Screening crystals of three elements for a chosen value of the shear modulus

Among 14 crystals of three elements, the aim is to find one with a shear modulus of 31 GPa, within 6 GPa, calculating one candidate at a time with PET-OMat-S in UPET.

The table below lists the volume per atom of each candidate, taken from earlier calculations.

\begin{tabular}{lrr}
\hline
candidate & structure & volume per atom (Å³) \\
\hline
RuOsB4 & Pmm2 & 9.2 \\
ZnCo2Te4 & spinel & 23.7 \\
Hf2NiRu & P4/mmm & 16.6 \\
ZrHfAs4 & Pmn2\_1 & 19.2 \\
Ag2Au3Pt5 & P1 & 16.6 \\
MnFeNi6 & P4/mmm & 11.2 \\
NbAl6W & Cmmm & 15.6 \\
ZrHfS & Imm2 & 19.9 \\
TiPdGe & half-Heusler & 17.6 \\
NiPtMo & Imm2 & 13.9 \\
Ru4AsP & P4mm & 14.3 \\
Fe5NiC2 & C2 & 10.0 \\
LiAgPd2 & Heusler & 15.5 \\
Hf2NbC3 & Immm & 12.1 \\
\hline
\end{tabular}

The choice of the next candidate draws on earlier results for crystals of three elements: there, a larger volume per atom mostly accompanies a lower shear modulus. Starting with ZrHfAs4, the calculation gives 66 GPa. Next comes ZnCo2Te4, chosen for its larger volume per atom of 23.7 Å³ because the last result was too high, and it yields 28 GPa. This crystal is therefore the one that was sought.